The task is to find which of 12 crystals of two elements comes to a density of 5.87 g/cm³, allowing 0.20 g/cm³. The candidates are calculated with PBE in the unnamed code, one at a time.

The following table gives the mean atomic mass of all candidates, which is known beforehand.

```json
[
  {"candidate": "InH", "structure": "P6_3/mmc", "mean atomic mass (u)": 57.9},
  {"candidate": "Ca2Sc", "structure": "antifluorite", "mean atomic mass (u)": 41.7},
  {"candidate": "Ag4Sn", "structure": "Pm-3m", "mean atomic mass (u)": 110.0},
  {"candidate": "SrO", "structure": "P4/mmm", "mean atomic mass (u)": 51.8},
  {"candidate": "Ca2S", "structure": "cubic Laves", "mean atomic mass (u)": 37.4},
  {"candidate": "PdGe3", "structure": "P4mm", "mean atomic mass (u)": 81.1},
  {"candidate": "Y3Ti", "structure": "I4/mmm", "mean atomic mass (u)": 78.6},
  {"candidate": "Si2C3", "structure": "P6_3/mmc", "mean atomic mass (u)": 18.4},
  {"candidate": "GaAs", "structure": "Pmma", "mean atomic mass (u)": 72.3},
  {"candidate": "AlN", "structure": "P3m1", "mean atomic mass (u)": 20.5},
  {"candidate": "ZnS", "structure": "I-4m2", "mean atomic mass (u)": 48.7},
  {"candidate": "Ti2O", "structure": "CdI2 type", "mean atomic mass (u)": 37.2}
]
```

Previous results for crystals of two elements indicate that the density is mostly higher where the mean atomic mass is higher. This relation guided the search. The first candidate is ZnS, and its density comes out as 4.09 g/cm³. The value is too low. The next choice is therefore GaAs, which has a higher mean atomic mass of 72.3 u, and its result is 5.93 g/cm³. This matches the target of 5.87 g/cm³ within the tolerance, so the search among the crystals ends here.